### A search among crystals with the rock-salt structure for a wanted density

The question is this. Which of 12 crystals with the rock-salt structure has a density of 9.1 g/cm³, within 0.3 g/cm³? The density is calculated for one candidate at a time, with rSCAN in GPAW 26.7.0. Each candidate is listed with its mean atomic mass, which is known beforehand.

<table>
<tr><th>candidate</th><th>mean atomic mass (u)</th></tr>
<tr><td>CsH</td><td>66.96</td></tr>
<tr><td>LuS</td><td>103.52</td></tr>
<tr><td>GeS</td><td>52.34</td></tr>
<tr><td>InSe</td><td>96.90</td></tr>
<tr><td>CsF</td><td>75.95</td></tr>
<tr><td>RbF</td><td>52.23</td></tr>
<tr><td>NaH</td><td>12.00</td></tr>
<tr><td>KH</td><td>20.05</td></tr>
<tr><td>KF</td><td>29.05</td></tr>
<tr><td>HfC</td><td>95.25</td></tr>
<tr><td>NaF</td><td>20.99</td></tr>
<tr><td>LiF</td><td>12.97</td></tr>
</table>

We draw on earlier results for crystals with the rock-salt structure. In these, a higher mean atomic mass usually comes with a higher density. The search is guided accordingly.

1. We begin with KH. The result is 1.5 g/cm³.
2. The value is too low. A higher mean atomic mass is called for, so InSe comes next (96.90 u). The result is 6.4 g/cm³.
3. This is too low. The next candidate should have a higher mean atomic mass. We take LuS, with a mean atomic mass of 103.52 u. It gives 8.9 g/cm³.

With this result the target is met. The search ends here.